# Matching the surface energy of ZnSe (zinc blende) to a goal through the thickness of a film with (110) faces

The question here is at which thickness of a film with (110) faces the surface energy of ZnSe (zinc blende) reaches 0.595 J/m², within 0.002 J/m². We answer it with PBE+D3 calculations in SIESTA 5.4.2. The available settings are limited to 4, 8, 11.9 and 15.9 Å.

The first run, at 4 Å, gives 0.501 J/m². The first run already used a setting at one end of the range, and its result came out too low. That leaves only the settings on one side, so the next run uses 11.9 Å, which gives 0.591 J/m².

The change helped but fell short, so we continue in the same direction to 15.9 Å, which yields 0.596 J/m². This lies within the tolerance around the target of 0.595 J/m², and the search stops after three runs.